Choice of biaxial strain in the (100) plane for a target density in WMoS4 (C2/m)

For WMoS4 (C2/m) I look for the biaxial strain in the (100) plane that brings the density to 6.386 g/cm³ within 0.010 g/cm³. The runs are MACE-MPA-0+D3(BJ) calculations done in MACE. For this question I am restricted to runs at -1, -0.5, 0, +0.5 and +1 %.

I start at 0 % and obtain 6.282 g/cm³. So far the result is too low. It is known that stretching a crystal usually lowers its density. This points me to -0.5 %, and that run gives 6.332 g/cm³. A straight line through the last two runs reaches the target at about -1.04 %. The nearest setting available is -1 %, which gives 6.381 g/cm³. The result falls inside the tolerance, and I stop the search at this point.